For BaHfTi2O7 (Imma), the pressure is varied until the lattice parameter b is within 0.0090 Å of 7.2653 Å. All runs use r2SCAN in the unnamed plane-wave code. Calculations are available only at 0, 4, 8, 12 and 16 GPa.

A first calculation at 0 GPa gives 7.3936 Å. Value so far: too high. Physically, pressure usually shortens the lattice parameters. The search therefore moves to 8 GPa, with the result 7.3008 Å.

Fitting a straight line to the last two results puts the target near 11.1 GPa. The run at 12 GPa, the closest available setting, gives 7.2602 Å. This is within the tolerance, and the search ends.